Our task is to find a crystal. It should have a Fermi velocity of 6.55 ×10⁵ m/s, within 0.20 ×10⁵ m/s. The candidates are 10 crystals of space group P-4m2, and we calculate them one by one with PBEsol in Quantum ESPRESSO. For each candidate, the mean nearest-neighbour distance has been calculated before. These values are collected below.

```
candidate  mean nearest-neighbour distance (Å)
Pb3C                                    2.5348
WSiC2                                   1.9403
VFeN2                                   1.8446
TiAlN2                                  1.9301
MnHgTe2                                 2.7254
Ni2NF                                   1.8690
Ga2SbN                                  2.2246
FeCoN2                                  1.8026
TaSnC2                                  2.1099
Cu2NF                                   1.9280
```

We can use earlier results for crystals of space group P-4m2. In these, a larger mean nearest-neighbour distance usually comes with a higher Fermi velocity. So the mean nearest-neighbour distance helps us choose.

We start with TaSnC2. The calculation gives 5.19 ×10⁵ m/s.

The value lies below the target. The next candidate should have a larger mean nearest-neighbour distance. Ga2SbN has 2.2246 Å, and it gives 6.53 ×10⁵ m/s.

Here we have found the crystal we were looking for. No more candidates need checking.